Which biaxial strain in the (100) plane brings the minimum direct gap of ScPb2SbO6 (P4/mmm) to 2.097 eV, within 0.020 eV, can be answered with PBE calculations in the unnamed plane-wave code, and that is what was done here. Only 0, +1.2, +2.4 and +3.6 % are available as settings for the runs.

Starting at +3.6 %, the calculation yields 1.893 eV. The first run used the setting at the very end of the range, and its result was too low, so the search continued with the settings on the only side left, beginning with +1.2 %. It gave 2.097 eV. This is close enough to the target of 2.097 eV, and the search ends after two runs.